GeSn4C3 (P-43m): finding the share of Sn replaced by Ga that gives a chosen lattice parameter a

For GeSn4C3 (P-43m), the lattice parameter a depends on the share of Sn replaced by Ga. Runs with SevenNet-0 in SevenNet are used to find where it equals 5.263 Å, within 0.006 Å. Runs are possible at 0, 6.25, 12.5 and 25 % and at no other setting.

The first run, at 6.25 %, gives 5.288 Å. The value exceeds the target. To learn the direction, we try 25 %, which gives 5.206 Å. The last two runs define a straight line. It meets the target at roughly 12.0 %, so the next run is at 12.5 %. The value is 5.260 Å. This meets the target of 5.263 Å within the tolerance. The search stops after three runs.